The goal is a band gap of 4.17 eV, within 0.10 eV, for Si3Ge3N8 (Pm). The setting to adjust is the share of Si replaced by Sn, and each run uses PBE0@PBE in GPAW 26.7.0. Before these calculations, the structures had been relaxed with another method, PBE. For this exercise, the available settings are limited to 0, 33.3, 66.7 and 100 %.

The first run, at 0 %, gives 5.30 eV.

Since the starting setting was an extreme one and its result came out too high, the search can only move in one direction. Trying 33.3 % gives 4.13 eV.

This result lies within the tolerance, and the search ends here.